Target band gap in crystals of space group C2

Which of 9 crystals of space group C2 has a band gap of 4.073 eV, within 0.200 eV? We calculate the band gap for one candidate at a time with SCAN in VASP. Before these calculations, all structures had been relaxed with r2SCAN.

The mean atomic mass is already known for each candidate:

| candidate | mean atomic mass (u) |
|---|---|
| HfTiSi2Ge2 | 71.30 |
| Si3GeO8 | 23.74 |
| Ta2Nb4CN2 | 85.95 |
| Li2TaNbO6 | 38.37 |
| HfWO5 | 63.19 |
| Si3SnO8 | 27.58 |
| YScN2 | 40.47 |
| Ga2In3P5 | 63.88 |
| SiGeO4 | 27.45 |

The search relies on a rule for crystals of space group C2. From earlier results, those with a higher mean atomic mass mostly show a smaller band gap.

Candidate 1 is YScN2, with a result of 0.478 eV. Too low. We pick a candidate with a lower mean atomic mass, Si3GeO8 (23.74 u). The result is 5.476 eV. A linear estimate from the last two results gives a mean atomic mass of about 28.44 u. The closest remaining candidate is Si3SnO8, at 27.58 u. The result is 4.187 eV. This is the one that was looked for. The search stops after three runs.